The question is at which pressure the volume per atom of Co5Ni2SiGe3 (P-6m2) reaches 11.88 Å³, within 0.04 Å³. Calculations with PET-OMat-S in UPET answer it. Each run must use one of the settings 0, 3, 6, 9 and 12 GPa.

A first calculation at 0 GPa yields 12.07 Å³. The result up to now is too high. The relevant fact is that pressure lowers the volume per atom. This points toward 6 GPa. At 6 GPa the value is 11.68 Å³.

A straight line through the last two runs reaches the target at about 2.9 GPa. The nearest available setting is 3 GPa. It gives 11.87 Å³. The tolerance is met. The search is complete after three runs.